A survey of crystals that contain oxygen for a chosen effective electron mass

Which of 10 crystals that contain oxygen has an effective electron mass of 0.499 mₑ, within 0.030 mₑ? The effective electron mass is determined for one candidate at a time with VASP 6.6.1 using TPSS. The structures had been optimised beforehand with PBEsol, a different method from that of the present calculations.

The minimum direct gap of each candidate is known from earlier calculations and is listed in the following table.

| candidate | minimum direct gap (eV) |
|---|---|
| Ba2TaAlO6 (Fm-3m) | 3.686 |
| Ca4As2O (I4/mmm) | 1.482 |
| ZrGeO4 (P-4m2) | 1.278 |
| Al3InO6 (R3) | 3.893 |
| Lu2YAlO6 (I4/m) | 2.936 |
| Ge3SnO8 (R-3) | 1.337 |
| Lu2ScAlO6 (I4/m) | 3.653 |
| PbS2O5 (P2_1/c) | 3.889 |
| Mg3Sn2O5 (I4/mmm) | 1.323 |
| Cd2Sb2O7 (Fd-3m) | 0.776 |

Earlier results for crystals that contain oxygen point to a common trend: where the minimum direct gap is larger, the effective electron mass is mostly larger as well. This relation guided the choice of candidates.

The first calculation, for Ba2TaAlO6, returns 0.823 mₑ. Too high a result leads next to Lu2YAlO6, whose minimum direct gap of 2.936 eV is smaller, and the calculation gives 0.333 mₑ. Because the last value is too low, Lu2ScAlO6 is chosen next for its larger minimum direct gap of 3.653 eV, yielding 0.500 mₑ. This crystal is therefore the one that was sought, and the search ended there.